Which of 13 single layers has an effective hole mass of 2.315 mₑ, within 0.080 mₑ? We calculate the effective hole mass with rVV10 in the unnamed code, one candidate at a time.

From earlier calculations, the candidates have the following minimum direct gaps:

| candidate | minimum direct gap (eV) |
|---|---|
| GeS | 1.84 |
| SiBiTe3 | 1.54 |
| Pt2Sn3S10 | 1.52 |
| MgPSe3 | 1.91 |
| GaInS2 | 1.75 |
| WTe2 | 1.02 |
| ScSbTe2Se | 1.06 |
| GeSnF4 | 4.09 |
| BiSbTeSe2 | 1.08 |
| ThTe3 | 0.79 |
| Bi2Te3 | 1.01 |
| MoO3 | 2.62 |
| GeSnSeS | 1.37 |

Among single layers, earlier results show that a larger minimum direct gap mostly goes with a larger effective hole mass. This guides the choice.

We start with ScSbTe2Se. Its effective hole mass comes out as 0.204 mₑ. The result stays under the target. The next candidate, MoO3, has a larger minimum direct gap (2.62 eV) and gives 1.220 mₑ. That is too low, so the next candidate has a larger minimum direct gap: GeSnF4, at 4.09 eV. It gives 2.292 mₑ. This crystal meets the target of 2.315 mₑ. The search ends after three runs.